Here we look for a crystal among 14 crystals of space group R3m with a mean nearest-neighbour distance of 2.353 Å, within 0.020 Å, calculating the mean nearest-neighbour distance with PBE+D3(BJ) in CP2K candidate by candidate.

For every candidate, the mean atomic mass is known in advance. Here it is:

\begin{tabular}{lr}
\hline
candidate & mean atomic mass (u) \\
\hline
AlGa3P4 & 45 \\
Ga2In2Sb3As & 101 \\
AlGaTeSe2 & 76 \\
In2PN & 69 \\
Zn5AlAgSn & 73 \\
AlIn3As4 & 84 \\
Ge3Sn & 84 \\
MgZn2Cd2S5 & 54 \\
Bi4Te3S3 & 131 \\
BiSbTe2Se & 133 \\
GeSnPbC & 103 \\
GaAsTeSe2 & 86 \\
Al3Ga2SbAs4 & 64 \\
Sb2TeSeS & 96 \\
\hline
\end{tabular}

Among crystals of space group R3m, a higher mean atomic mass has mostly gone with a larger mean nearest-neighbour distance in earlier results. That is a useful guide for picking the next candidate.

1. The search starts with Zn5AlAgSn, which gives 2.638 Å.
2. To bring the value down, a crystal with a lower mean atomic mass is needed. AlGa3P4, with a mean atomic mass of 45 u, gives 2.360 Å.

That matches 2.353 Å within the tolerance, so this crystal is the one sought, found after two runs.